The minimum direct gap of SiSn3O8 (Cmmm) is to be brought to 3.58 eV, within 0.05 eV, by a suitable choice of pressure. The calculations use HSE06 in VASP. All structures used here had first been relaxed with PBE. Only the settings 0, 5, 10, 15 and 20 GPa are available for runs.

Starting at 0 GPa, the calculation gives 2.84 eV. The first run used a setting at one end of the available range, and its result was too low. Only settings on one side of it remain, so the next run uses 10 GPa, which gives 3.37 eV.

A linear estimate from the last two results places the target near 14.0 GPa, so the next run is at 15 GPa, the closest setting. It gives 3.61 eV. This meets the target of 3.58 eV within the tolerance, and no further runs are needed.